The aim is to identify which of 12 crystals of space group C2/c that contain oxygen has a band gap of 1.2 eV, within 0.2 eV. The band gap is calculated for one candidate at a time, using PBEsol in VASP. The following table gives the mean nearest-neighbour distance of each candidate, taken from previous calculations.

| candidate | mean nearest-neighbour distance (Å) |
|---|---|
| InAgO | 2.156 |
| La2SO6 | 1.876 |
| LiTaSiO5 | 1.746 |
| Ag2GeO2 | 1.997 |
| In2GeO2 | 2.110 |
| V3O5 | 1.903 |
| SrAl4O7 | 1.814 |
| ScCuSi2O6 | 1.677 |
| InCuO | 1.993 |
| SrZnSi2O6 | 1.755 |
| BiO2 | 2.118 |
| CaSi2O5 | 1.737 |

The selection of candidates is guided by earlier results for crystals of space group C2/c that contain oxygen, in which a larger mean nearest-neighbour distance mostly goes with a smaller band gap.

The first candidate is ScCuSi2O6, whose band gap comes out as 2.7 eV. Since the result exceeds the target, the next candidate should have a larger mean nearest-neighbour distance. SrAl4O7, at 1.814 Å, is selected and yields 3.8 eV. Contrary to expectation, the result for SrAl4O7 is further from the target. The mean nearest-neighbour distance alone does not account for the behaviour, and the search continues. Since the result exceeds the target, the next candidate should have a larger mean nearest-neighbour distance. Ag2GeO2, at 1.997 Å, is selected and yields 1.2 eV. The value agrees with the target of 1.2 eV within the tolerance, so this crystal is the one being looked for.